This part asks at which biaxial strain in the (001) plane the density of BaSrZr2O6 (Amm2) comes to 6.032 g/cm³, with a tolerance of 0.007 g/cm³. To answer this, calculations were run with LDA in Quantum ESPRESSO 7.5. It should be kept in mind that runs are possible only at -1.5, -1, -0.5 and 0 %.

The first run, at 0 %, gives 5.946 g/cm³. At this stage the value is too low. Since stretching a crystal usually lowers its density, the search moved to -0.5 %, and the calculation there gave 5.981 g/cm³. Following a straight line through the last two points, the target should be reached at about -1.23 %. At -1 %, the closest setting available, the result is 6.016 g/cm³. The change went the right way without reaching the target. Going further, to -1.5 %, gives 6.053 g/cm³. The search ends without a match. The results for -1.5 % and -1 % bracket the target of 6.032 g/cm³, but both are outside the tolerance, and there is no setting between them. The nearest result is 6.016 g/cm³, from -1 %. Drawing a straight line between the two results gives an estimate of about -1.22 % for the target.